## A search of crystals that contain carbon by density

This section searches 9 crystals that contain carbon for one with a density of 6.839 g/cm³. A deviation of 0.300 g/cm³ is allowed. Each candidate is calculated separately with PBEsol in GPAW. Each candidate has a known mean atomic mass. These values are given below.

| candidate | structure | mean atomic mass (u) |
|---|---|---|
| ZrSn3C4 | P-43m | 61.9 |
| Si8GeSnC10 | Pm | 26.8 |
| Zr4CN3 | Cmmm | 52.4 |
| TaVC2 | Imm2 | 64.0 |
| Ta2VC3 | P-3m1 | 74.8 |
| KCdCO3F | P-6m2 | 32.9 |
| WC2 | P6_3/mmc | 69.3 |
| NbGaC2 | P6_3mc | 46.7 |
| Si4GeSnC2 | Cm | 41.0 |

Earlier results for crystals that contain carbon show a trend. Those with a higher mean atomic mass mostly have a higher density. We use this to guide the choice.

The first candidate is Si8GeSnC10. Its density comes out as 4.021 g/cm³.

The value lies below the target. A crystal with a higher mean atomic mass is therefore next. This is Si4GeSnC2, at 41.0 u. The result is 4.138 g/cm³.

This is too low. The next choice is Zr4CN3, which has a higher mean atomic mass of 52.4 u. Its result is 7.261 g/cm³.

Following a linear estimate, the target should lie at a mean atomic mass of about 50.9 u. No remaining crystal is closer to this than NbGaC2, at 46.7 u. Its result is 5.836 g/cm³.

After four runs, no matching crystal was found. The search rule and the earlier results set the expected mean atomic mass between 46.7 u and 52.4 u. However, no untried candidate has a mean atomic mass in this interval. The nearest result belongs to Zr4CN3, with a value of 7.261 g/cm³.